**The density of Fe3NiB2 (Fmm2) as a function of strain along [001] under uniaxial stress**

Using PBEsol in VASP, we looked for the strain along [001] under uniaxial stress at which the density of Fe3NiB2 (Fmm2) comes to 7.947 g/cm³, allowing a deviation of 0.004 g/cm³. Calculations are available only at -3, -2, -1 and 0 %, so the answer is limited to these settings.

A first calculation at 0 % yields 7.921 g/cm³. Given that stretching a crystal usually lowers its density, a value that is too low points toward -1 %, and the run there gave 7.949 g/cm³. The target, 7.947 g/cm³, is thus reached within the tolerance after two runs, and the search ends. To reach exactly 7.947 g/cm³, the interpolated setting would be about -0.93 %.